The aim here is to find the biaxial strain in the (001) plane at which Al5Co4Ni (P4/m) has a mean nearest-neighbour distance of 2.453 Å, give or take 0.001 Å. Each run uses MEAM in LAMMPS. The available settings are limited to -3.6, -2.4, -1.2 and 0 %.

We start at 0 %, which gives 2.470 Å.

The value so far is too high. Since stretching a crystal usually moves its atoms apart, the next run uses −2.4 %, which gives 2.453 Å.

That is within tolerance of the target, so the search stops here after two runs.